### Crystals that contain boron: a search on volume per atom

There are 10 crystals that contain boron to choose from. We want one whose volume per atom is 7.3 Å³, to within 0.6 Å³. The volume per atom is calculated for each candidate in turn, with Quantum ESPRESSO 7.5 at the PBEsol level. Each candidate comes with a known mean atomic mass, shown here.

| candidate | structure | mean atomic mass (u) |
|---|---|---|
| In2BAsP2 | Imm2 | 62.9 |
| CrFeB7C | Pm | 19.6 |
| Ca2VBO6 | R3 | 23.8 |
| VB2 | P6/mmm | 24.2 |
| AlB3P4 | P-43m | 22.9 |
| InBSCl4 | F-43m | 42.8 |
| Ir2B | antifluorite | 131.8 |
| FeNiMo4B4 | C2/m | 54.2 |
| AlB3SbN3 | Cm | 27.9 |
| Ga2BSb3 | P3m1 | 85.9 |

In earlier results for crystals that contain boron, candidates whose mean atomic mass is higher mostly have a volume per atom that is larger. We rely on this when choosing. We start with Ca2VBO6. The result is 11.4 Å³. The result is above the target. The next candidate should have a lower mean atomic mass. We take CrFeB7C, whose mean atomic mass is 19.6 u, and get 7.0 Å³. This crystal matches the target within the tolerance. The search is done.